Finding a wanted volume per atom among crystals of space group I-42m

Among 11 crystals of space group I-42m, I searched for one with a volume per atom of 12.44 Å³, within 0.80 Å³. The calculations used PBEsol in VASP 6.6.1, one candidate per run. Each candidate's mean atomic mass is already available. I list them below.

| candidate | mean atomic mass (u) |
|---|---|
| Pd4Se3O | 84.82 |
| Zr2HfTaO8 | 55.82 |
| Li2CdSnSe4 | 70.11 |
| Mg2GaAgS4 | 44.31 |
| Zn2AgBO4 | 39.18 |
| Na3NbO8 | 24.16 |
| AlCd2AuTe4 | 119.90 |
| Cu2HgI4 | 119.33 |
| BaRu2PbO6 | 64.27 |
| CdCu2SiSe4 | 72.93 |
| ZnCdHg2Te4 | 136.17 |

I went by a trend seen in earlier results for crystals of space group I-42m. Those with a higher mean atomic mass mostly have a larger volume per atom.

I started with Li2CdSnSe4, which gives 25.59 Å³. That is too high. So the next candidate has a lower mean atomic mass: Na3NbO8, at 24.16 u. It gives 12.45 Å³. This is the one. The search among the crystals stops here.